Goal: a density of 4.1 g/cm³, within 0.1 g/cm³. Candidates: 9 crystals that contain arsenic. Method: r2SCAN in VASP, one candidate per run.

The candidates and their known mean atomic mass are listed here.

```
candidate,structure,mean atomic mass (u)
Al2InAs2P,Imm2,58.3
AlGaIn2Sb3As,Amm2,95.8
Al5InSbAs5,Pm,62.2
SbAs,CsCl type,98.3
Al3Ga5As8,Cm,64.3
Al3CuAs2S2,P-4m2,44.8
CdSiAs2,Aem2,72.6
In4SbAsP2,P-4m2,89.7
GaIn2SbAs2,Cm,95.2
```

Among crystals that contain arsenic, earlier results link mean atomic mass and density. A higher mean atomic mass mostly means a higher density. We pick candidates on that basis.

SbAs is calculated first. Its density is 7.2 g/cm³.

Above the target. The next candidate, Al3CuAs2S2, has a lower mean atomic mass of 44.8 u. It gives 3.6 g/cm³.

From the last two results, a straight line points to a mean atomic mass near 52.2 u. Al2InAs2P is nearest among the rest, at 58.3 u. It gives 4.1 g/cm³.

This crystal fits. The search stops here.